Among 10 crystals that contain platinum, we look for one with a mean nearest-neighbour distance of 2.767 Å within 0.008 Å, calculating the mean nearest-neighbour distance with PBEsol in Quantum ESPRESSO for one candidate at a time.

The table below lists the known mean atomic mass of every candidate.

<table>
<tr><th>candidate</th><th>structure</th><th>mean atomic mass (u)</th></tr>
<tr><td>CoNi2Pt</td><td>Pmmm</td><td>92.85</td></tr>
<tr><td>AuPt</td><td>P4/nmm</td><td>196.03</td></tr>
<tr><td>CoCuPt2</td><td>P-6m2</td><td>128.16</td></tr>
<tr><td>Fe2Ni2PdPt3</td><td>Pmmm</td><td>115.09</td></tr>
<tr><td>MnNi2Pt</td><td>Cmmm</td><td>91.85</td></tr>
<tr><td>NiPt6Si</td><td>P4/mmm</td><td>157.16</td></tr>
<tr><td>CoNiPtRu</td><td>Pmmm</td><td>103.44</td></tr>
<tr><td>Fe2CoPt5</td><td>P4/mmm</td><td>143.25</td></tr>
<tr><td>ZnPtTeSe</td><td>P4/mmm</td><td>116.76</td></tr>
<tr><td>FePt</td><td>R-3m</td><td>125.46</td></tr>
</table>

For crystals that contain platinum, earlier results link a higher mean atomic mass to a mostly larger mean nearest-neighbour distance, and the search relies on this link.

Our first calculation, for CoNiPtRu, gives a mean nearest-neighbour distance of 2.559 Å. We continue with NiPt6Si, whose mean atomic mass is higher at 157.16 u, because the last result is too low. This yields 2.705 Å. The value falls short of the target, so we move to AuPt, whose mean atomic mass of 196.03 u is higher. It gives 2.782 Å. After three runs, the search ends without a match. The results so far and the rule that guides the search place the wanted crystal at a mean atomic mass between 157.16 u and 196.03 u, yet none of the untried candidates falls in this range. The closest result is that of AuPt, at 2.782 Å.